A target ionisation energy among films with (001) faces

We search 12 films with (001) faces for an ionisation energy of 8.2 eV, within 0.2 eV, calculating one candidate after another with HSE06@PBE in GPAW 26.7.0. The atoms sit where a prior PBEsol relaxation put them.

The table shows the band gap of every candidate, taken from earlier calculations.

| candidate | crystal structure | film | band gap (eV) |
|---|---|---|---|
| NaClO4(001) | Cmcm | 14.2 Å | 7.57 |
| PbI2(001) | rutile | 4.7 Å | 3.29 |
| ZrNF(001) | P2_1/c | 10.6 Å | 2.45 |
| CsHgSe(001) | – | 7 Å, Cs at the surface | 1.59 |
| GeO2(001) | P4_12_12 | 9.0 Å | 3.79 |
| MgZr2O5(001) | Cmcm | 10.4 Å | 5.32 |
| CsCl(001) | rock salt | 10.3 Å | 5.92 |
| BiSeCl(001) | Pnma | 15.0 Å | 2.37 |
| SiGeO4(001) | P2_1/c | 7.0 Å | 4.83 |
| Ba2ZnO3(001) | C2/c | 18.7 Å | 3.95 |
| SiO2(001) | rutile | 8.0 Å | 4.56 |
| TaAgS3(001) | Pnma | 18.4 Å | 1.42 |

For films with (001) faces, earlier results point to a pattern: when the band gap is larger, the ionisation energy is mostly higher as well. We choose candidates with that in mind. The first calculation, for PbI2(001), gives an ionisation energy of 6.6 eV. The result falls short, so we pick SiGeO4(001), whose band gap is larger at 4.83 eV. We get 8.5 eV. From the last two results, a straight line gives a band gap of about 4.59 eV. Closest among the rest is SiO2(001) at 4.56 eV, which gives 8.2 eV. This is the crystal we were after, found after three runs.